The study seeks the pressure at which Li2S (antifluorite) has an entropy at 298 K of 15.2 J/(K·mol of atoms), within 0.3 J/(K·mol of atoms). We run PBE in VASP to find it. Runs are available at 0, 5, 10, 15 and 20 GPa and at no other setting.

We start at 0 GPa and obtain 20.3 J/(K·mol of atoms).
The opening run at the edge of the range returns a value above the target. That leaves settings on one side only, and 5 GPa comes next, with a result of 17.9 J/(K·mol of atoms).
Drawing a straight line through the last two results places the target near 10.6 GPa. We take 10 GPa, the nearest setting we can use, and obtain 16.3 J/(K·mol of atoms).
From the last two runs, a linear estimate puts the target at about 13.4 GPa. The run at 15 GPa, the nearest available setting, returns 15.2 J/(K·mol of atoms).
This is within the tolerance, so the search ends.